Matching a wanted lattice parameter c for PtWSe2S2 (C2/m) by adjusting the pressure

Question: at which pressure does the lattice parameter c of PtWSe2S2 (C2/m) reach 6.3064 Å, within 0.0005 Å? We answer it with calculations using r2SCAN+rVV10 in the unnamed code. The available settings are 0, 1, 2 and 3 GPa. There are no runs at any other setting.

First run, at 0 GPa: 6.3151 Å. The value so far is too high. Since pressure usually shortens the lattice parameters, the next setting to try is 1 GPa, on the side that this points to. It gives 6.3136 Å.

The last step helped but fell short, so 3 GPa next. It gives 6.3061 Å. At 3 GPa the result is 6.3061 Å, within the tolerance. Done after three runs.